This search looks for the strain along [0001] under uniaxial stress at which the volume per atom of ZrSi3O8 (P3) comes to 18.548 Å³, within 0.020 Å³, using PET-OMAD-S in UPET. The available runs cover -0.8, 0, +0.8 and +1.6 % and no other settings.

Starting at +0.8 %, the calculation gives 18.670 Å³.

Because stretching a crystal usually gives it more volume, a result that is too high points to -0.8 % as the next setting. That run gives 18.509 Å³.

With the target bracketed by -0.8 % and +0.8 %, the next setting is 0 %, which gives 18.591 Å³.

The search ends without a match. -0.8 % and 0 % are adjacent settings whose results enclose the target of 18.548 Å³, but neither lies within the tolerance. The best result comes from -0.8 %, which gives 18.509 Å³. Interpolating linearly, the target corresponds to about -0.42 %.